A volume per atom of 10.58 Å³, within 0.01 Å³, was sought for AlN (wurtzite) by varying the strain along [11-20] under uniaxial stress. All runs were performed with PET-OMat-S+D3(BJ) in UPET. Calculations can be performed only at the following settings: 0, +1.2, +2.4 and +3.6 %.

A first run was made at 0 % and gave 10.40 Å³. The result up to this point was too low. This, together with the fact that stretching a crystal usually gives it more volume, led to +1.2 % being calculated next, and 10.47 Å³ was obtained. According to a straight line through the two latest results, the target lies at about +3.1 %. At +3.6 %, the nearest possible setting, 10.58 Å³ was obtained. This result is within the tolerance, so the search was concluded.